Among 12 crystals of four elements, a crystal with a minimum direct gap of 5.22 eV, within 0.20 eV, is sought. Candidates are calculated one after another with B3LYP, using VASP 6.6.1. Prior to these calculations, the structures had been relaxed with PBE. The candidates are listed below together with their mean atomic mass, which is known in advance.

```
candidate          mean atomic mass (u)
Cd3TeSeS (P3m1)                      96
Sr2TiSnO6 (Fm-3m)                    44
Sr2HfSnO6 (I4/m)                     57
AlCuSiSe4 (I-4)                      62
Ba2ZrTiO6 (P4mm)                     51
Ga3InAs3P (Pmm2)                     72
Zn2GeSnO6 (R3)                       42
Na2TaNbO6 (Fm-3m)                    42
MgSi2GeO6 (R3)                       25
TiSnPb2O6 (P4mm)                     68
La2YScO6 (Pm)                        51
Sr2SnPbO6 (I4/m)                     60
```

For crystals of four elements, the minimum direct gap is mostly smaller where the mean atomic mass is higher, according to earlier results. This relation informs the selection.

1. The first candidate is Sr2SnPbO6, with a calculated minimum direct gap of 2.16 eV.
2. This is below the target, so a crystal with a lower mean atomic mass is taken next. The choice is MgSi2GeO6, whose mean atomic mass is 25 u, and it gives 5.25 eV.

This crystal is therefore the one sought, and the search ends here.